For In4SbAs2P (Cmmm), we seek the share of In replaced by Al at which the density comes to 6.710 g/cm³ within 0.100 g/cm³, using r2SCAN calculations in the unnamed code. Calculations are available only at 0, 25, 50, 75 and 100 %, so the answer must be chosen from these settings.

In the first run, at 100 %, the value obtained is 4.506 g/cm³.

The opening run, at the outermost setting, returned a value that is too low. The remaining candidates all lie on one side of it, so 50 % follows, with a result of 5.656 g/cm³.

A straight line through the last two runs reaches the target near 4 %. The nearest available setting, 0 %, gives 6.679 g/cm³.

The result is within the tolerance, which ends the search after three runs.